Question: which of these 8 sheets that contain hydrogen reaches an ionisation energy of 6.19 eV, within 0.10 eV? I answer it by calculating candidates one by one with r2SCAN+rVV10 in VASP.

From earlier calculations, the candidates have the following band gaps.

```
candidate          form  band gap (eV)
CdH2O2         2 layers          2.538
GeH            3 layers          1.405
NiH2O2     single layer          1.776
SnPHO3         2 layers          3.975
CrH2O2     single layer          1.077
MgH2O2     single layer          3.969
FeH2O2         3 layers          0.243
SiH            4 layers          2.277
```

Among sheets that contain hydrogen, a larger band gap has mostly gone with a higher ionisation energy in earlier results, and this guides my choice. My first choice is CdH2O2, which gives 4.55 eV. Since that falls short, I pick MgH2O2, with the larger band gap of 3.969 eV. Its result is 4.73 eV. The result is below the target. Next I try SnPHO3, whose band gap is larger (3.975 eV), and obtain 6.19 eV. With this I have found the crystal for the target of 6.19 eV after three runs.